Using GLLB-SC in GPAW, we search for the biaxial strain in the (0001) plane that brings the minimum direct gap of Al2SeS (P-6m2) to 3.35 eV, accepting any result within 0.01 eV. The crystal structures were relaxed beforehand with PBE+D3(BJ), a different method from the one used for these values. Only the settings 0, +0.8, +1.6 and +2.4 % are available for runs.

A first run at 0 % yields 3.40 eV.
The first run already used the setting at the end of the range, and its value came out too high. Only settings on one side remain, so the next run used +1.6 %, which gave 3.35 eV.
That result falls inside the tolerance, and the search ends after two runs.